Runs with r2SCAN in VASP determine at which biaxial strain in the (001) plane the density of Si2GeSnO8 (Cmm2) equals 5.80 g/cm³, within 0.01 g/cm³. We can run calculations only at -3, -2, -1 and 0 %.

At -3 %, the first calculation yields 5.89 g/cm³. The value so far is too high. Since stretching a crystal usually lowers its density, the search moves to -1 %, which gives 5.73 g/cm³. A straight line through the last two runs reaches the target at about -1.9 %. The nearest available setting is -2 %, which gives 5.81 g/cm³. The result matches the target of 5.80 g/cm³ within the tolerance, and the search stops after three runs.